# On the biaxial strain in the (0001) plane needed for a given density in WMo3C4 (P6_3/mmc)

At which biaxial strain in the (0001) plane does the density of WMo3C4 (P6_3/mmc) reach 10.135 g/cm³, within 0.040 g/cm³? Calculations with PBEsol in VASP 6.6.1 answer this. Runs could be performed at -2.4, -1.2, 0, +1.2 and +2.4 % and at no other settings.

The first run, at 0 %, gives 10.471 g/cm³. Here the value was too high, and stretching a crystal usually lowers its density. The next setting chosen on that basis was +1.2 %, giving 10.293 g/cm³. A straight line through the last two runs reaches the target at about +2.3 %. The nearest available setting is +2.4 %, which gives 10.116 g/cm³. Since this is within the tolerance of the target value, the search was complete after three runs.